Which of 15 crystals that contain nickel has a mean nearest-neighbour distance of 2.49 Å, within 0.02 Å? The mean nearest-neighbour distance is calculated with optB88-vdW in SIESTA, one candidate at a time. Each candidate's mean atomic mass, known beforehand, is listed below.

| candidate | mean atomic mass (u) |
|---|---|
| FeNi (P4/mmm) | 57 |
| Ni2PdSn (Heusler) | 86 |
| Al4Ni3Pt (P4/mmm) | 60 |
| Ni2GeP (P-6m2) | 55 |
| Zn2Ni2SbAs (P4mm) | 74 |
| Ni3Pt2RuSi6 (P4mm) | 70 |
| NiSn (NiAs type) | 89 |
| V6CoNi (Pm-3) | 53 |
| NiPtGe2 (Pmn2_1) | 100 |
| MgInNi2 (Heusler) | 64 |
| NiIr2Si6 (I4/mmm) | 68 |
| YNiBi (half-Heusler) | 119 |
| NiW3 (Cu3Au type) | 153 |
| FeCoNiPt (Pmmm) | 92 |
| NiPdPt2Ge4 (P2_1) | 106 |

In earlier results for crystals that contain nickel, a larger mean nearest-neighbour distance was mostly found together with a higher mean atomic mass. This steers the choice.

1. First candidate: V6CoNi, mean nearest-neighbour distance 2.39 Å.
2. Too low, so next a crystal with a higher mean atomic mass: Zn2Ni2SbAs (mean atomic mass 74 u), which gives 2.59 Å.
3. The last two results, joined by a straight line, meet the target at a mean atomic mass of about 64 u. Of the remaining crystals, MgInNi2 (64 u) is closest. It gives 2.67 Å.
4. The result for MgInNi2 runs counter to the rule and away from the target, which shows the mean atomic mass is not all that matters. The search goes on. Going to a lower mean atomic mass because the value is too high: Ni2GeP, mean atomic mass 55 u, result 2.38 Å.
5. A straight line through the last two results puts the target at a mean atomic mass of about 58 u. Nearest of those left is FeNi, at 57 u, and it gives 2.50 Å.

Match found: this is the crystal that was looked for. Search closed.